Searching fluorine interstitials in crystals that contain selenium for a target defect formation energy

The question is which of 9 fluorine interstitials in crystals that contain selenium has a defect formation energy of -2.6 eV, to within 0.1 eV. We answer it with SevenNet-l3i5 calculations in SevenNet 0.13.0, one candidate at a time. Earlier calculations provide the maximum shift of a host atom for every candidate, as the following table shows.

| candidate | crystal structure | defect | max. shift of a host atom (Å) |
|---|---|---|---|
| Cd2Hg3Te3Se2 | Cm | F interstitial, cell of 31 atoms | 0.25 |
| CdHgSeS | R3m | F interstitial, cell of 29 atoms | 0.18 |
| Li2Se | Immm | F interstitial, +0.5% biaxial strain in the (110) plane, cell of 25 atoms | 0.32 |
| Zn2SeS | P3m1 | F interstitial, +3% biaxial strain in the (0001) plane, cell of 37 atoms | 0.23 |
| NaLiAl2Se4 | C222_1 | F interstitial, cell of 33 atoms | 0.81 |
| Cd2HgSeS2 | P3m1 | F interstitial, cell of 25 atoms | 0.25 |
| ZnCd2SeS2 | P3m1 | F interstitial, cell of 25 atoms | 0.20 |
| BeCdSeS | Pmm2 | F interstitial, cell of 33 atoms | 1.60 |
| Mg4TeSeS2 | P3m1 | F interstitial, cell of 33 atoms | 0.46 |

We rely on earlier results for fluorine interstitials in crystals that contain selenium, in which a larger maximum shift of a host atom mostly accompanies a lower defect formation energy, to select among the candidates.

We start with the F interstitial in Mg4TeSeS2, whose defect formation energy comes out at -3.8 eV. To bring the value up, we select the F interstitial in CdHgSeS, whose maximum shift of a host atom of 0.18 Å is smaller, and obtain -2.0 eV. Since the result is too high, the next candidate has a larger maximum shift of a host atom. For the F interstitial in Li2Se (0.32 Å), we obtain -2.6 eV. The result identifies this crystal as the one sought.